At what share of Se replaced by S does the formation energy of GeSnSe4 (P2/m) come to -0.4794 eV/atom, within 0.0100 eV/atom? To answer this, we ran calculations with LDA in SIESTA at a sequence of settings. Our runs are restricted to 0, 25, 50, 75 and 100 %, which means any answer must come from among these points.

The search opened with a run at 25 %, which gave -0.2922 eV/atom. Since the value was above the target and one run alone gave no indication of direction, we tried 0 % next and obtained -0.2484 eV/atom. Because the last step had led the wrong way, we reversed direction and ran at 50 %, obtaining -0.3552 eV/atom.

Since the previous step moved the right way without reaching the target, the next run was placed further on, at 75 %, giving -0.4096 eV/atom. The direction was right but the step was too small, so the following run went further, to 100 %, where we found -0.4725 eV/atom. The result matches the target of -0.4794 eV/atom within the tolerance, and with five runs made the search was finished.